Using HSE06 in the unnamed code, we calculate the longitudinal speed of sound of 10 crystals that contain palladium one by one until a value of 4.320 km/s, within 0.050 km/s, turns up. From earlier calculations, the volume per atom of each candidate is already known:

| candidate | structure | volume per atom (Å³) |
|---|---|---|
| PdPtSi2 | Pmn2_1 | 14.8 |
| Zr3Al3Cu2Pd | P-62m | 16.9 |
| SrPdGe3 | I4mm | 20.6 |
| PdGe | Pnma | 16.0 |
| AlPd | CsCl type | 14.2 |
| GaPd5P | P4/mmm | 14.7 |
| AlPd3 | I4/mcm | 14.6 |
| TiPd7 | Fm-3m | 14.8 |
| Y3Zn2Pd | P4/mmm | 22.6 |
| CuPd2Sn | P4/mmm | 15.5 |

Earlier results for crystals that contain palladium point to a trend. A larger volume per atom mostly comes with a lower longitudinal speed of sound, so we pick candidates accordingly.

The first candidate is CuPd2Sn, with a longitudinal speed of sound of 4.476 km/s. The last value is too high. A larger volume per atom points to PdGe, at 16.0 Å³, which gives 4.707 km/s. This step, to PdGe, went against the expected trend and away from the target. So the volume per atom is only part of the picture, and the search continues. We need to come down, so we choose Zr3Al3Cu2Pd, whose volume per atom is larger, at 16.9 Å³. This gives 6.024 km/s. The result for Zr3Al3Cu2Pd moved away from the target, against the rule of thumb, so the volume per atom is not all that counts. The search goes on. Since the result is too high, we go to a larger volume per atom: Y3Zn2Pd, at 22.6 Å³, gives 4.332 km/s. That matches the target within the tolerance. This crystal is the one we were looking for.